## A target formation energy among crystals of space group C2/m

The question is which of 12 crystals of space group C2/m has a formation energy of -2.3584 eV/atom, within 0.0900 eV/atom. We calculate the formation energy with SevenNet-l3i5 in SevenNet 0.13.0, one candidate at a time.

The mean atomic mass of every candidate is known in advance, so here it is.

```json
[
  {"candidate": "AlGaO3", "mean atomic mass (u)": 29},
  {"candidate": "Li2TiO3", "mean atomic mass (u)": 18},
  {"candidate": "BaSrCuO3", "mean atomic mass (u)": 56},
  {"candidate": "TiTa2Nb2N5", "mean atomic mass (u)": 67},
  {"candidate": "Sc4AlGaN6", "mean atomic mass (u)": 30},
  {"candidate": "Hf4Ti4C5", "mean atomic mass (u)": 74},
  {"candidate": "HfTa3O8", "mean atomic mass (u)": 71},
  {"candidate": "Mg2SiGeO6", "mean atomic mass (u)": 25},
  {"candidate": "Ta2Cl", "mean atomic mass (u)": 132},
  {"candidate": "Ni3Sn4", "mean atomic mass (u)": 93},
  {"candidate": "Y2ScInN4", "mean atomic mass (u)": 49},
  {"candidate": "HfNb2C3", "mean atomic mass (u)": 67}
]
```

We can lean on what is known for crystals of space group C2/m. There, those with a higher mean atomic mass have mostly shown a higher formation energy, and this guides the choice.

We start with Y2ScInN4, and its formation energy comes out at -1.2750 eV/atom.

We're over the target, so the next candidate should have a lower mean atomic mass. Li2TiO3 has 18 u, and it comes out at -2.4154 eV/atom.

Since the result is within the tolerance of the target value, this is the crystal we wanted.